The task is to find, among 10 crystals of space group P4/mmm, a crystal with a density of 5.2 g/cm³, give or take 0.4 g/cm³. We compute the candidates one by one with PBEsol in the unnamed plane-wave code.

The mean atomic mass of each candidate is already known:

```json
[
  {"candidate": "TiNbAl2", "mean atomic mass (u)": 48.68},
  {"candidate": "Ta3W", "mean atomic mass (u)": 181.67},
  {"candidate": "Ba2TiRuO6", "mean atomic mass (u)": 51.96},
  {"candidate": "BaTiSO2", "mean atomic mass (u)": 49.85},
  {"candidate": "TaWC2", "mean atomic mass (u)": 97.20},
  {"candidate": "LiCdPd5Pt", "mean atomic mass (u)": 105.82},
  {"candidate": "In2CuRh", "mean atomic mass (u)": 99.02},
  {"candidate": "In2Ru", "mean atomic mass (u)": 110.24},
  {"candidate": "TiMnCo4Sn2", "mean atomic mass (u)": 71.99},
  {"candidate": "RhW", "mean atomic mass (u)": 143.38}
]
```

We use a trend from earlier results for crystals of space group P4/mmm: where the mean atomic mass is higher, the density is mostly higher.

The first candidate is In2Ru. Its density comes out as 8.8 g/cm³. Since the result is too high, the next candidate has a lower mean atomic mass: TiMnCo4Sn2, at 71.99 u, giving 9.0 g/cm³. This breaks the rule of thumb: TiMnCo4Sn2 lands further from the target. The mean atomic mass is only a rough guide. The search goes on. Since the result is too high, the next candidate has a lower mean atomic mass: BaTiSO2, at 49.85 u, giving 5.3 g/cm³. The target is met by BaTiSO2, at 5.3 g/cm³, after three runs.